Which of 13 crystals of space group R3 has a band gap of 1.6 eV, within 0.2 eV? The band gap is calculated with PBE in CP2K for one candidate at a time. All structures had first been relaxed with r2SCAN. For every candidate the mean atomic mass is already known, as listed below.

| candidate | mean atomic mass (u) |
|---|---|
| YAl3O6 | 26.58 |
| LuAl3O6 | 35.19 |
| LiTi2BiO6 | 40.76 |
| K6NbSbSe8 | 67.56 |
| Ag6AsPS6 | 67.53 |
| LaY2AlO6 | 43.97 |
| Zn2SiSnO6 | 37.35 |
| LaLu2AlO6 | 61.18 |
| Cr4Se3S3 | 54.11 |
| Mg2GeSnO6 | 33.59 |
| MgCdWGeO6 | 48.92 |
| LiTiSnBiO6 | 47.85 |
| Zr6CN3 | 60.14 |

For crystals of space group R3, earlier results indicate that the band gap is mostly smaller where the mean atomic mass is higher. The search uses this as a guide.

For LiTi2BiO6, the first candidate, the result is 2.7 eV. Next, because the value is too high, comes MgCdWGeO6, whose mean atomic mass of 48.92 u is higher. Its result is 1.7 eV. Since this is within the tolerance of the target value, this crystal is the one that was looked for, found after two runs.